**Share of Mg replaced by Cd needed for a chosen mean nearest-neighbour distance in MgTe (R3m)**

At which share of Mg replaced by Cd does the mean nearest-neighbour distance of MgTe (R3m) reach 2.863 Å, within 0.003 Å? We answer this with MACE-MPA-0 calculations in MACE 0.3.16. The search is limited to 0, 16.7, 66.7, 83.3 and 100 %. Runs at other settings are not possible.

At 100 %, the first run gives 2.880 Å. The first run used an end setting and gave a value that was too high. Only settings on one side remain. The next is 66.7 %, which gives 2.848 Å. From the last two runs, a straight line hits the target at roughly 82 %. At 83.3 %, the closest setting, the result is 2.862 Å. This lies within the tolerance of the target. The search took three runs.

Below is the full list of runs, in the order they were made.

| share replaced (%) | mean nearest-neighbour distance (Å) |
|---|---|
| 100 | 2.880 |
| 66.7 | 2.848 |
| 83.3 | 2.862 |